At which strain along [0001] under uniaxial stress does the volume per atom of MnCo (WC type) come to 10.245 Å³, within 0.020 Å³? We answered this with r2SCAN calculations in GPAW 26.7.0. Only -3, -1.5, 0, +1.5 and +3 % are available as settings for the runs.

The run at 0 % gives 10.165 Å³. The current result is too low. Because stretching a crystal usually gives it more volume, the search moved to +1.5 %, which gave 10.254 Å³. This lies within the tolerance, which ends the search after two runs.